# Finding a crystal with the wanted effective hole mass among single layers

The question was which of 14 single layers had an effective hole mass of 0.284 mₑ, within 0.060 mₑ. I calculated the effective hole mass for one candidate at a time with PBEsol in VASP.

I started from the band gap values that earlier calculations had produced for the candidates:

\begin{tabular}{lr}
\hline
candidate & band gap (eV) \\
\hline
Mo4TeSe4S3 & 1.508 \\
WMo3Te2Se6 & 1.362 \\
GaSnSbS4 & 0.409 \\
NiH2O2 & 0.787 \\
Mo4Te3Se4S & 1.360 \\
GaIn2Sb3Se9 & 0.681 \\
HfO2 & 4.933 \\
AlCl3 & 5.585 \\
ZnSiCl6 & 3.851 \\
W2MoTe3Se2S & 1.404 \\
Ga3H2N3 & 1.001 \\
Sn3TeSe5 & 0.485 \\
W2MoTe6 & 1.182 \\
ZrHfTiSnS8 & 0.658 \\
\hline
\end{tabular}

In earlier results for single layers, the effective hole mass was mostly larger when the band gap was larger, which I used to pick the next candidate. The search began with AlCl3, for which I got 2.063 mₑ. The result was above the target, so the next candidate needed a smaller band gap. I chose Sn3TeSe5 (0.485 eV), which gave 0.370 mₑ. That was too high, so I took a crystal with a smaller band gap next: GaSnSbS4, with a band gap of 0.409 eV. It gave 0.292 mₑ. With this crystal inside the tolerance, the search was complete after three runs.